Which biaxial strain in the (11-20) plane gives Y2SO2 (P-3m1) the wanted mean nearest-neighbour distance

I want the biaxial strain in the (11-20) plane at which Y2SO2 (P-3m1) has a mean nearest-neighbour distance of 2.378 Å, to within 0.001 Å. To find it, I run PBE calculations in VASP. The settings available to me are -1, 0, +1 and +2 %, and nothing in between.

The first run, at 0 %, gives 2.394 Å. So far the value is too high. From physics, stretching a crystal usually moves its atoms apart. I therefore continue with -1 %, and the result is 2.378 Å. That is close enough to the target of 2.378 Å, and I stop.